Among 10 crystals that contain boron, we look for one whose band gap is 3.50 eV, to within 0.10 eV. Each candidate is calculated separately with HSE06, using VASP. We take the crystal structures as relaxed earlier with PBE+D3(BJ). Each candidate comes with a known mean atomic mass, listed here.

| candidate | mean atomic mass (u) |
|---|---|
| B4PN3 (Pmm2) | 15 |
| AlBN2 (P-3m1) | 16 |
| AlBAs2 (P-6m2) | 47 |
| ScB5N6 (R32) | 15 |
| AlB6Sb7 (Fmm2) | 67 |
| B4AsN3 (P-6m2) | 20 |
| AlBAs2 (P-3m1) | 47 |
| AlB3N4 (P-6m2) | 14 |
| B4As2PN (Pmm2) | 30 |
| AlBP2 (P-3m1) | 25 |

Earlier results for crystals that contain boron show that those with a higher mean atomic mass mostly have a smaller band gap. We use this to guide the choice of candidates.

Our starting candidate is AlB3N4. Its band gap turns out to be 3.85 eV. The result is above the target. We therefore choose a candidate with a higher mean atomic mass, namely AlBN2 at 16 u, and obtain 3.45 eV. That matches the target of 3.50 eV, so this is the crystal we wanted, and the search is complete after two runs.